BaCaTi2O6 (P4/mmm): choice of biaxial strain in the (110) plane for a target density

Question: which biaxial strain in the (110) plane brings the density of BaCaTi2O6 (P4/mmm) to 5.08 g/cm³, within 0.01 g/cm³? Method: PBE in CP2K. Calculations can be run at -2.4, -1.6, -0.8 and 0 % and at no other settings.

The first calculation is done at 0 %. It gives 4.91 g/cm³. So far the result is too low. Since stretching a crystal usually lowers its density, the search moves to -0.8 %. The value there is 4.97 g/cm³. A straight line through the last two runs reaches the target at about -2.27 %. The nearest available setting is -2.4 %. It gives 5.08 g/cm³. This is within the tolerance of the target. The search ends.